# Volume per atom of Ga2Cu2Se3S (C2) as a function of pressure

The question addressed here is at which pressure the volume per atom of Ga2Cu2Se3S (C2) comes to 20.26 Å³ within 0.05 Å³. Calculations with PET-OMat-S+D3(BJ) in UPET provide the answer. Calculations are available only at the settings 0, 1, 2, 3 and 4 GPa.

At 0 GPa, the initial run gives 20.82 Å³. Physical reasoning fixes the next step. The present value is too high, and pressure lowers the volume per atom, so the search continues with 2 GPa, giving 20.28 Å³. This is within the tolerance, and the search ends after two runs.